The aim here is to find the biaxial strain in the (0001) plane at which the density of ScAuGe (P6_3mc) comes to 9.69 g/cm³, within 0.01 g/cm³. Each step is a PBEsol calculation run in VASP 6.6.1. Calculations are available only at -1, -0.5, 0, +0.5 and +1 %, so the answer has to be one of these settings.

The search opens with a run at 0 %, which gives 9.57 g/cm³. Because stretching a crystal usually lowers its density and the current value is too low, the search moves to -1 %. The result there is 9.69 g/cm³. Since this is within the tolerance of the target value, the search is complete after two runs.